Task: find which of 10 crystals of space group Cm has a shear modulus of 79 GPa, within 3 GPa. The shear modulus is calculated for one candidate at a time, with PET-OMAD-S in UPET 0.3.1. From earlier calculations, the mean nearest-neighbour distance of every candidate is known. It is listed below.

| candidate | mean nearest-neighbour distance (Å) |
|---|---|
| Ga5AsP4 | 2.36 |
| CdHgS2 | 2.53 |
| Zn3Cd3SeS5 | 2.38 |
| YSc2AlGaIn3N8 | 2.21 |
| Y3Sc4N7 | 2.26 |
| In3B3As2P4 | 2.12 |
| Mg2ZnPbTe4 | 2.74 |
| Al3Ga3As2N4 | 2.02 |
| Nb2As3P | 2.57 |
| Bi3SbTe3Se3 | 2.93 |

Earlier results for crystals of space group Cm show that a larger mean nearest-neighbour distance mostly goes with a lower shear modulus. This guides the choice. First candidate: Zn3Cd3SeS5. Its shear modulus is 23 GPa. Too low. Next is a crystal with a smaller mean nearest-neighbour distance: Al3Ga3As2N4, at 2.02 Å. It gives 77 GPa. This crystal fits the target 79 GPa. The search ends here, after two runs.